**Search for a target band gap among crystals that contain germanium**

Calculations with LDA in GPAW 26.7.0 were used to find which of 8 crystals that contain germanium has a band gap of 0.929 eV, within 0.100 eV. We calculated one candidate at a time. The calculations used structures that had previously been relaxed with HSE06. The following table lists the mean atomic mass, which is known for every candidate.

```
candidate           mean atomic mass (u)
Nb2Co2SiGe (P-4m2)                    67
GeTe2 (P4_12_12)                     109
GeO2 (P4_12_12)                       35
MgGeN2 (R-3m)                         31
Ge2Bi2Te5 (Cm)                       133
Mg2TiGeO6 (C2/m)                      27
HfGeN2O (Cc)                          59
Ge3Se5O (P1)                          70
```

Earlier results for crystals that contain germanium show that those with a higher mean atomic mass mostly have a smaller band gap. This trend guides the choice of candidates.

The first calculation, for GeTe2, gave 0.391 eV. The value was too low. The next candidate, Ge3Se5O, has a lower mean atomic mass of 70 u, and it gave 0.948 eV. It is therefore the crystal that was looked for. The search required two runs.